# Which pressure gives Li2S (antifluorite) the wanted maximum zone-centre phonon frequency without LO shift

To find the pressure that gives Li2S (antifluorite) a maximum zone-centre phonon frequency without LO shift of 526.12 cm⁻¹ within 6.00 cm⁻¹, I ran PBEsol calculations in Quantum ESPRESSO 7.5. We can only run the calculations at 0, 5, 10, 15 and 20 GPa.

Run one, at 10 GPa: 474.66 cm⁻¹. That is too low, and one run does not show which way to go, so the second run is at 20 GPa. It gives 539.28 cm⁻¹. The target lies between the results at 10 GPa and 20 GPa, so the next run is at 15 GPa, between them. It gives 508.85 cm⁻¹. Between the neighbouring settings 15 GPa and 20 GPa, the result crosses 526.12 cm⁻¹, but neither one is within the tolerance. So no available setting meets the target. The closest result is 539.28 cm⁻¹, from 20 GPa. Linear interpolation puts 526.12 cm⁻¹ at about 17.8 GPa.